### Matching a required mean nearest-neighbour distance within crystals of three elements

Which of 10 crystals of three elements has a mean nearest-neighbour distance of 2.572 Å, within 0.010 Å? The mean nearest-neighbour distance is calculated with PBE+D4 in CP2K, one candidate at a time.

The mean atomic mass of each candidate is already known and is listed below.

```
candidate          mean atomic mass (u)
In2Se2S (P3m1)                     83.9
Cd5Se2S3 (R3m)                     81.6
Cd5Te4S (R3m)                     110.5
Ga3As2P (P3m1)                     65.0
GaSb7As8 (Pm)                      95.1
As2Te2Se (C2/m)                    96.8
Mg5ZnS6 (Cmmm)                     31.6
Al2AsP (P-4m2)                     40.0
Ba3BiN (P6_3/mmc)                 127.0
InBSb2 (P-4m2)                     92.3
```

Among crystals of three elements, those with a higher mean atomic mass have mostly been found to have a larger mean nearest-neighbour distance as well. The choice is guided accordingly. The first candidate is In2Se2S, and its mean nearest-neighbour distance comes out as 2.672 Å. Too high a value calls for a lower mean atomic mass, and Ga3As2P, with 65.0 u, is calculated next, yielding 2.406 Å. By a straight line through the last two points, the target lies near a mean atomic mass of 76.8 u. Cd5Se2S3, with 81.6 u, comes closest and gives 2.574 Å. This crystal is accordingly taken as the one that was looked for, and no further crystals are examined.